Finding a crystal with the wanted band gap among crystals that contain tin

Out of 9 crystals that contain tin, I wanted one whose band gap came to 2.366 eV within 0.060 eV. I ran HSE06 calculations in the unnamed code, one candidate after another. All structures had been relaxed with PBE+D3(BJ) first, and the calculations here were done on those.

I already had the mean atomic mass for all candidates:

```
candidate         mean atomic mass (u)
PtSnS4 (P2/m)                     73.7
Sn2TeSeS2 (P3m1)                  84.7
Sn3SeS5 (P3m1)                    66.2
SnSeS (C2/m)                      76.6
PtSnSe4 (P-3m1)                  104.9
SnBr2F2 (Cmmm)                    63.3
CdSnO2 (P4mm)                     65.8
Sn2SeS3 (P3m1)                    68.8
Sn3Se4S2 (P-3m1)                  81.8
```

For crystals that contain tin, a higher mean atomic mass had mostly gone with a smaller band gap in earlier results. I chose candidates with that in mind.

My first pick was PtSnS4, with a result of 1.347 eV. The result was below the target, so the next candidate needed a lower mean atomic mass. I chose SnBr2F2 (63.3 u), which gave 2.397 eV. The result was within the tolerance, so the search among the crystals ended here after two runs.